The exercise asked at which share of Si replaced by Ge the lattice parameter c of TiSi2 (Fddd) reached 8.502 Å, within 0.008 Å. Calculations with PET-MAD-S 1.6 in UPET were used to answer it. Only 0, 25, 50, 75 and 100 % were open to calculation, so the answer had to be chosen from among these values.

At 25 %, the first calculation gave 8.562 Å. Too high, but one run alone did not reveal which way to move. A run at 0 % followed and gave 8.497 Å. With the result inside the tolerance around the target of 8.502 Å, the search finished after two runs. Interpolated between the runs, the value of 8.502 Å itself corresponded to about 1.9 %.